A crystal of specified gap between filled and empty levels from point defects in crystals that contain caesium

The 9 point defects in crystals that contain caesium are searched for a gap between filled and empty levels of 0.6 eV, within 0.1 eV, by calculating one candidate at a time with PBEsol in GPAW.

Earlier calculations give the following values of change in volume per atom for the candidates:

```
candidate,crystal structure,defect,change in volume (%)
CsGeBr3,R3m,"Ga-doped, cell of 35 atoms",-1.446
CsKMnH6,F-43m,"Cr-doped, cell of 36 atoms",0.067
Cs2IBr,I4/mmm,"Se-doped, −0.8% biaxial strain in the (001) plane, cell of 32 atoms",0.421
CsCl,rock salt,"S-doped, cell of 32 atoms",0.205
Cs2PdF6,Fm-3m,"Au-doped, cell of 36 atoms",0.845
CsMgF3,cubic perovskite,12.5% In,3.900
Cs6ZnSnS6,Cm,"Cl-doped, cell of 28 atoms",0.669
Cs2S3,Cmc2_1,16.7% As,5.115
CsRbCl2,P4/mmm,"I-doped, cell of 32 atoms",2.670
```

For point defects in crystals that contain caesium, earlier results link a larger change in volume per atom mostly to a larger gap between filled and empty levels. The search uses this to choose candidates.

1. First candidate: Se-doped Cs2IBr, giving 0.0 eV.
2. The result is too low, so Cl-doped Cs6ZnSnS6 follows, with a larger change in volume per atom of 0.669 %. It yields 0.2 eV.
3. This is too low, so a crystal with a larger change in volume per atom comes next: Au-doped Cs2PdF6, with 0.845 %. It gives 0.5 eV.

With the result inside the tolerance of the target, this crystal is the one sought. The search took three runs.